A search was made for the biaxial strain in the (100) plane that brought the in-plane stress of SiGe2C (P-4m2) to −2.678 GPa, within 0.500 GPa, using calculations with r2SCAN in VASP 6.6.1. Only the settings -2, -1, +1 and +2 % were accessible to the calculations.

The initial setting was +2 %, for which 4.904 GPa was obtained.

The current value was too high, and because more stretching needs more tensile stress, the search turned to the side this implied. At −1 % the result was −2.749 GPa.

This value satisfied the tolerance set for the target, and the search finished after two runs in total.

Interpolation between the runs indicated that exactly −2.678 GPa would be reached at about −0.97 %.